We search 12 crystals that contain lithium for a band gap of 3.507 eV within 0.200 eV, calculating each candidate separately with SCAN in GPAW 26.7.0. We already know the mean atomic mass of every candidate, as the following table shows.

| candidate | mean atomic mass (u) |
|---|---|
| SrLi2Ga2 (I4/mmm) | 48 |
| LiTlGe (half-Heusler) | 95 |
| Li2Se (antifluorite) | 31 |
| LiAlTe2 (I-42d) | 72 |
| K3Li (Fm-3m) | 31 |
| LiBr (rock salt) | 43 |
| Li2GaRh (F-43m) | 47 |
| Li2HCl (R-3m) | 13 |
| LiSc2Pt (Heusler) | 73 |
| Li2O (antifluorite) | 10 |
| Li2S (antifluorite) | 15 |
| Li4SeS (P4/mmm) | 23 |

In earlier results, crystals that contain lithium whose mean atomic mass is higher mostly show a band gap that is smaller. The choice of candidates relies on this.

1. First, we calculate LiTlGe and obtain 0.000 eV.
2. Too low, so we choose SrLi2Ga2, whose mean atomic mass is lower at 48 u. Its result is 0.000 eV.
3. That is too low, so the next candidate has a lower mean atomic mass: Li2O, at 10 u. It gives 5.676 eV.
4. A linear estimate from the last two results places the target near a mean atomic mass of 25 u. The closest remaining candidate is Li4SeS, at 23 u, which yields 3.466 eV.

This is the crystal the search looks for, so the search stops.